The aim here is to find the strain along [100] under uniaxial stress at which Al4InSbAs4 (Imm2) has a volume per atom of 25.95 Å³, within 0.03 Å³, using MACE-MPA-0 calculations in MACE 0.3.16. The workflow supports runs at the following settings only: -2.4, -1.2, 0, +1.2 and +2.4 %.

The search begins with a run at 0 %. The result is 25.69 Å³.

Because stretching a crystal usually gives it more volume and the current value is too low, the workflow selects +2.4 % as the next setting. It returns 25.94 Å³. As this falls within the tolerance, the search is complete after two runs.